**Share of Mo replaced by Pb needed to reach a target lattice parameter c in WMo2 (C2/m)**

We look for the share of Mo replaced by Pb at which the lattice parameter c of WMo2 (C2/m) equals 5.488 Å, allowing a tolerance of 0.006 Å. The answer comes from calculations with PET-MAD-S 1.6 in UPET 0.3.1. For this question, results exist at 0, 4.17, 6.25 and 25 % only.

The first run, at 4.17 %, gives 5.504 Å. This is too high, and with only one run it is not yet clear which way to go. A second run is therefore made at 6.25 %, giving 5.511 Å.

The direction was wrong. A run on the opposite side, at 0 %, gives 5.485 Å. Since this lies within the tolerance, the search is finished. Between the calculated points, an interpolation places exactly 5.488 Å at roughly 0.66 %.